We look for a crystal with an effective electron mass of 0.52 mₑ, within 0.01 mₑ, among 10 single layers. Each candidate is calculated separately with PBE, using GPAW 26.7.0. Structural relaxation was carried out in advance with r2SCAN, and the values were calculated for those structures. For each candidate, the band gap has been computed before. The following table lists these values.

| candidate | band gap (eV) |
|---|---|
| ZrSn2Se5S | 0.39 |
| ZrSn2S6 | 0.93 |
| VReSe4 | 0.98 |
| ZrSn2SeS5 | 0.82 |
| CdSnSe2 | 1.43 |
| CdSnTe2 | 1.05 |
| VReTe4 | 0.62 |
| CdSnS2 | 1.77 |
| VReS4 | 1.09 |
| ZrSn2Se3S3 | 0.55 |

Earlier results for single layers show that those with a larger band gap mostly have a smaller effective electron mass. This trend guides the choice of the next candidate.

The search starts with CdSnSe2. Its calculated effective electron mass is 0.32 mₑ. The result lies below the target, so the next choice is ZrSn2S6, with a smaller band gap of 0.93 eV. This gives 0.68 mₑ. A straight line through the last two results puts the target at a band gap of about 1.15 eV. Of the crystals left, VReS4 comes nearest (1.09 eV), and it gives 0.52 mₑ. The result falls within the tolerance, so this crystal is the one sought, found after three runs.